# Screening crystals that contain tungsten for a target elastic constant C12

The target is an elastic constant C12 of 124.0 GPa, within 0.7 GPa. There are 8 crystals that contain tungsten to choose from. Each is calculated in turn with PET-OMAD-S+D3(BJ) in UPET.

We start from known values of the volume per atom. Earlier calculations give them for all candidates, as listed below.

```
candidate	structure	volume per atom (Å³)
W2Mo2TeSe6S	P3m1	18.9
W4TeS7	P3m1	17.3
GaWBiO6	P312	12.4
WMoTe2S2	P-6m2	19.3
WPBr	R3m	18.1
W2Mo2TeS7	P3m1	17.2
W4Te3Se5	P3m1	20.3
WMo3S8	P-6m2	16.3
```

We choose candidates using a trend in earlier results for crystals that contain tungsten. In these, the elastic constant C12 is mostly lower when the volume per atom is larger.

The first candidate is WMoTe2S2. Its elastic constant C12 comes out at 50.0 GPa. Since the value is too low, we move to a smaller volume per atom. The candidate is GaWBiO6 (12.4 Å³), which gives 123.6 GPa. This is the crystal we were looking for. No more candidates are needed.